# Looking through crystals that contain selenium for the right minimum direct gap

Here is the search for a minimum direct gap of 0.6 eV, within 0.1 eV, among 9 crystals that contain selenium. Each candidate was calculated in turn with PBEsol in GPAW. The crystal structures were relaxed with PBE before these calculations. Below is the mean atomic mass of each candidate, which was known beforehand.

| candidate | structure | mean atomic mass (u) |
|---|---|---|
| Rb4SeS4 | P-43m | 61.0 |
| K8SeS3 | Pm-3m | 40.7 |
| Li3PSe2S2 | Fmm2 | 34.2 |
| Mg2Cd2Te3Se | Amm2 | 91.9 |
| Pb3SeS2 | C2/m | 127.4 |
| K5NaSe3 | P-62m | 50.6 |
| SnPSe3 | P2_1/c | 77.3 |
| MgCdSeS | Pmm2 | 61.9 |
| SnPb2Te2Se | P-3m1 | 144.5 |

Earlier results for crystals that contain selenium show that those with a higher mean atomic mass mostly have a smaller minimum direct gap, so I used that to guide the choice.

The first candidate was Li3PSe2S2, and its minimum direct gap came out as 1.8 eV.

With the result too high, Mg2Cd2Te3Se came next because of its higher mean atomic mass (91.9 u). It gave 1.0 eV.

A linear estimate from the last two results gives a mean atomic mass of about 120.8 u. The nearest candidate still left was Pb3SeS2 (127.4 u), which gave 0.4 eV.

Unfortunately, the search ended without finding it. What the results and the search rule point to is a mean atomic mass between 91.9 u and 127.4 u, and there is no untested candidate left in that range. The closest value was that of Pb3SeS2, at 0.4 eV.